## Lattice parameter b of FeC5O5 (C2/c) as a function of pressure

At which pressure does FeC5O5 (C2/c) attain a lattice parameter b of 6.6562 Å, within a tolerance of 0.0100 Å? Calculations with r2SCAN+D3(BJ) in the unnamed plane-wave code are used to answer this. The set of admissible settings is restricted to 0, 0.5, 1 and 1.5 GPa.

An initial calculation at 0.5 GPa yields 6.5595 Å. At this stage the result is too low. It is known that pressure usually shortens the lattice parameters. The search therefore moves to 0 GPa, where the calculated value is 6.6529 Å. This result is within the tolerance, and the search ends after two runs.